Target for this search: an energy above the undeformed crystal of 5 meV/atom for Mo (bcc), within 1 meV/atom, set by choosing the uniaxial strain along z. The runs are done with r2SCAN in the unnamed code. Runs are possible only at the following settings: -3, -2.5, -2, -1.5, -1 and −0.5 %.

The search begins at −3 %, which gives 23 meV/atom. So far the result is too high. It is known that the energy rises as the crystal is deformed further. Following this, the search moves to −2 % and obtains 10 meV/atom. Since the value moved the right way but fell short, −1.5 % is tried next, with a result of 6 meV/atom. Here the result falls within the tolerance around the target 5 meV/atom, and the search ends.